Objective: a density of 5.645 g/cm³ ± 0.010 g/cm³ for MnB2 (P6/mmm), reached by adjusting the biaxial strain in the (0001) plane. Method: PBEsol, run in Quantum ESPRESSO. The search is confined to -1.6, -0.8, 0, +0.8 and +1.6 %, since runs are possible at these settings only.

Run 1 at +1.6 %: 5.587 g/cm³.

Status: the value is too low. It is known that stretching a crystal usually lowers its density. Setting +0.8 % lies on the side this indicates, and its result is 5.645 g/cm³.

That meets the target of 5.645 g/cm³ within the set tolerance, so no further runs are needed.